There are 8 crystals of space group R-3m to choose from, and the aim is a maximum zone-centre phonon frequency without LO shift of 150.06 cm⁻¹, within 20.00 cm⁻¹. Each candidate's maximum zone-centre phonon frequency without LO shift is computed separately at the optB88-vdW level in CP2K. From earlier work, the mean nearest-neighbour distance is available for each of the candidates, and is collected in the following table.

```
candidate,mean nearest-neighbour distance (Å)
LiAlS2,2.48
CoPtO2,1.94
CdCl2,2.67
SrHg2As2,2.82
InCuO2,1.95
AlIn,3.20
CsBiS2,3.05
CsLaTe2,3.41
```

The choice is guided by earlier results for crystals of space group R-3m, in which the maximum zone-centre phonon frequency without LO shift is mostly lower where the mean nearest-neighbour distance is larger.

Starting with CoPtO2, one obtains a maximum zone-centre phonon frequency without LO shift of 700.51 cm⁻¹. This is too high, so a crystal with a larger mean nearest-neighbour distance is taken next: AlIn, whose mean nearest-neighbour distance is 3.20 Å. It gives 176.66 cm⁻¹. A straight line through the last two results puts the target at a mean nearest-neighbour distance of about 3.26 Å. Of the remaining candidates, CsLaTe2 comes nearest (3.41 Å), and it gives 141.08 cm⁻¹. As the value lies within the tolerance of the target, this crystal is the one sought, found after three runs.